The aim is to find the biaxial strain in the (001) plane at which the mean nearest-neighbour distance of Si3Ge (P2/m) reaches 2.3681 Å, within 0.0009 Å. Calculations with Tersoff in LAMMPS answer this. Only the settings 0, +0.8, +1.6 and +2.4 % are accessible in the calculations.

The first run, at 0 %, gives 2.3613 Å. The last result was too low. The correction follows from the fact that stretching a crystal usually moves its atoms apart. The next run was made at +1.6 %. This gave 2.3749 Å. A linear estimate puts the target at roughly +0.80 %. The nearest setting, +0.8 %, gives 2.3685 Å. The result meets the target of 2.3681 Å within the tolerance. No further run is needed, and the search ends after three runs.